The question here is which of the 8 crystals that contain zinc comes to a product of resistivity and mean free path of 14.31 ×10⁻¹⁶ Ω m², to within 0.20 ×10⁻¹⁶ Ω m². Calculations are done one candidate at a time, with PBE in GPAW. For each candidate, the volume per atom is already known from earlier calculations and is given here.

```
candidate  structure  volume per atom (Å³)
Zn2GaPt        F-43m                15.062
ZnCu       CsCl type                13.056
ZnNi          P4/mmm                12.046
BaZn       CsCl type                34.675
YZn        CsCl type                22.811
LaZn       CsCl type                26.602
YZn2Cu       Heusler                17.426
Y2ZnCu       Heusler                21.973
```

Earlier results for crystals that contain zinc show that those with a larger volume per atom mostly have a larger product of resistivity and mean free path, and this guided the choice of candidates. ZnCu is calculated first and gives 7.25 ×10⁻¹⁶ Ω m². As the result falls short of the target, the next candidate has a larger volume per atom. BaZn (34.675 Å³) yields 14.20 ×10⁻¹⁶ Ω m². The search ends with this crystal, whose result is within the tolerance.